## Search for the biaxial strain in the (0001) plane that gives Sb2Te3 (R-3m) the wanted volume per atom

Here the question is at what biaxial strain in the (0001) plane the volume per atom of Sb2Te3 (R-3m) comes to 31.590 Å³ within 0.009 Å³, and it is answered by CHGNet 0.3.0+D3(BJ) calculations run in the chgnet package. Runs are restricted to -1.5, -1, -0.5 and 0 %.

At -1.5 %, the initial value is 31.404 Å³. Because stretching a crystal usually gives it more volume, a result that is too low points to -0.5 % as the next setting. That run gives 31.570 Å³.

Still short of the target, the search continues further on at 0 %, where the result is 31.613 Å³. For the neighbouring settings -0.5 % and 0 %, the results lie on either side of 31.590 Å³, yet neither is close enough. The search therefore ends without a match. The nearest result, 31.570 Å³, belongs to -0.5 %, and a linear estimate puts the target at about -0.27 %.